At what thickness of a film with (001) faces does MoSiGe (Cmcm) get a density of states near the Fermi level of 0.58 states/eV per atom, within 0.01 states/eV per atom? Calculations with PBE in CP2K 2026.2 answer that. As for the grid, it covers 4.6, 7, 9.3 and 11.6 Å and nothing in between, since no other settings could be run.

I began at 9.3 Å and got 0.60 states/eV per atom. That is too high, and one run doesn't show which way to go, so the second run is at 7 Å. It gives 0.72 states/eV per atom. Since the result got worse, the next try is on the opposite side, at 11.6 Å, with 0.58 states/eV per atom. With that, the target is met within tolerance and no further runs are needed.